## The biaxial strain in the (0001) plane at which Al3In2As2P3 (R3m) reaches the volume per atom I was after

At which biaxial strain in the (0001) plane does the volume per atom of Al3In2As2P3 (R3m) come to 23.879 Å³, within 0.040 Å³? I tried to answer this with PET-OMAD-S calculations in UPET. Only the following settings could be computed: 0, +0.8, +1.6 and +2.4 %.

The first calculation, at 0 %, comes out at 23.346 Å³.
So far the value was too low. It is well established that stretching a crystal usually gives it more volume, so the next setting to try was +0.8 %, and it gave 23.615 Å³.
Fitting a straight line to the last two runs points to about +1.59 %. The nearest setting, +1.6 %, gives 23.885 Å³.
This is within the tolerance, so the search is over.